This experiment searches 8 films with (001) faces that contain chlorine for an ionisation energy of 5.595 eV, allowing 0.060 eV either way. Each candidate is calculated separately with PBE, using Quantum ESPRESSO 7.5. The following values of mean nearest-neighbour distance come from earlier calculations on the candidates.

```
candidate     crystal structure                    film  mean nearest-neighbour distance (Å)
TlCl(001)             rock salt                   9.8 Å                                3.183
K3BrCl2(001)               Immm                   6.9 Å                                3.202
AgCl(001)             rock salt                  16.8 Å                                2.783
KSClO3(001)                   –   7 Å, S at the surface                                1.793
CsClO4(001)               F-43m                  16.2 Å                                1.790
KClO4(001)                    –   7 Å, O at the surface                                1.702
CsAgCl2(001)               Cmcm                  11.6 Å                                2.811
KSeClO3(001)                  –  7 Å, Se at the surface                                1.822
```

For films with (001) faces that contain chlorine, earlier results suggest that the mean nearest-neighbour distance and the ionisation energy mostly move in opposite directions. Candidates with a larger mean nearest-neighbour distance are therefore expected to have a lower ionisation energy. KSeClO3(001) is calculated first, and its ionisation energy is 5.705 eV. The value is too high, so the search turns to a larger mean nearest-neighbour distance: AgCl(001), at 2.783 Å, gives 5.566 eV. With this the search is complete. This crystal meets the target of 5.595 eV within the tolerance.